The question here is the biaxial strain in the (001) plane at which Al2SbAs (P-4m2) attains a minimum direct gap of 1.21 eV, within 0.01 eV, and it is answered by calculations with G0W0@PBE in VASP. Before these calculations, the structures were relaxed with another method, PBEsol. Runs could be performed at -0.75, 0, +0.75 and +1.5 % and at no other settings.

At 0 %, the first run yields 1.32 eV.

A second run at +1.5 % is needed, because the value is too high and one run does not reveal which way to move. It gives 1.21 eV. The result falls within the tolerance, which concluded the search.